Which of 12 crystals of space group P4mm that contain platinum has a transverse speed of sound of 2.98 km/s, within 0.04 km/s? Runs with MACE-MPA-0 in MACE test one candidate at a time. The mean nearest-neighbour distance of every candidate is known from earlier calculations:

| candidate | mean nearest-neighbour distance (Å) |
|---|---|
| MnFeNi9Pt | 2.5127 |
| FeCo2Ni4Pt | 2.5134 |
| MnFeNiPt | 2.5662 |
| FeCo3Ni3Pt | 2.5176 |
| Al7NiPt2Ru4 | 2.5742 |
| Fe3CoNiPt | 2.5310 |
| Mn2Fe3Ni4Pt | 2.5400 |
| NiCuPtMo9 | 2.7220 |
| Al2CoPt3 | 2.5539 |
| CoCuPtMo9 | 2.7153 |
| CoNiPtRu | 2.5915 |
| Mn5Co3NiPt | 2.5274 |

Guide for the search: in earlier results for crystals of space group P4mm that contain platinum, the transverse speed of sound is mostly lower where the mean nearest-neighbour distance is larger.

First candidate: CoCuPtMo9. Its transverse speed of sound comes out at 2.06 km/s. The result is too low. Next is a crystal with a smaller mean nearest-neighbour distance: Al2CoPt3, with 2.5539 Å. It gives 1.90 km/s. Al2CoPt3 moved the value away from the target, against the rule of thumb. The mean nearest-neighbour distance alone does not decide the result. The search continues. A value below the target calls for a crystal with a smaller mean nearest-neighbour distance. The choice falls on MnFeNi9Pt (2.5127 Å), which yields 3.12 km/s. A straight line through the last two results puts the target at a mean nearest-neighbour distance of about 2.5174 Å. Of the candidates left, FeCo3Ni3Pt comes nearest with 2.5176 Å, and it gives 3.03 km/s. The last result is too high, so the search moves to a larger mean nearest-neighbour distance. Mn5Co3NiPt (2.5274 Å) gives 3.00 km/s. This crystal is the one sought. The search ends.